We search for the biaxial strain in the (001) plane that brings the band gap of LiIn2CuTe4 (I-4) to 0.64 eV, within 0.01 eV, using PBEsol calculations in VASP 6.6.1. Only the settings 0, +1, +2 and +3 % are accessible to the calculations.

We start at +2 % and obtain 0.54 eV.

This lies below the target. To find the direction, a second run is made at +3 %, which gives 0.48 eV.

A linear estimate from the last two runs gives about +0.3 %. The closest setting available is 0 %, which yields 0.64 eV.

This is within tolerance of the target, 0.64 eV, and the search ends after three runs.